The aim is to find, among 11 sheets that contain sulfur, one with an electron affinity of 4.609 eV, give or take 0.060 eV. Candidates are calculated one by one with LDA in Quantum ESPRESSO 7.5. Before these calculations, the crystal structures were relaxed with r2SCAN+D3(BJ).

Earlier calculations already give the band gap of each candidate:

| candidate | form | band gap (eV) |
|---|---|---|
| ZrHfS4 | single layer | 1.06 |
| TiZnAs2S8 | 2 layers | 0.32 |
| MoS2 | 5 layers | 0.92 |
| Zr2Se3S | 2 layers | 0.43 |
| WMoTe2S2 | single layer | 1.27 |
| ZrS2 | 2 layers | 1.02 |
| GaS | parallel, S over Ga | 1.99 |
| NbSeSBr2 | 2 layers | 1.03 |
| Hf2TiSe3S3 | single layer | 0.19 |
| InS | 3 layers | 1.04 |
| WMoSe2S2 | 2 layers | 1.15 |

Earlier results for sheets that contain sulfur show that those with a larger band gap mostly have a smaller electron affinity, which helps guide the choice.

1. The search opens with GaS, and the result is 4.132 eV.
2. The result is below the target. Moving to a smaller band gap, we try WMoTe2S2 (1.27 eV), which gives 4.056 eV.
3. Here the rule of thumb fails: WMoTe2S2 lands further from the target. Band gap is clearly only part of the picture. The search continues. Since the value falls short, we turn to MoS2, with a smaller band gap of 0.92 eV. The result is 4.592 eV.

That matches 4.609 eV closely enough, so this crystal is the one.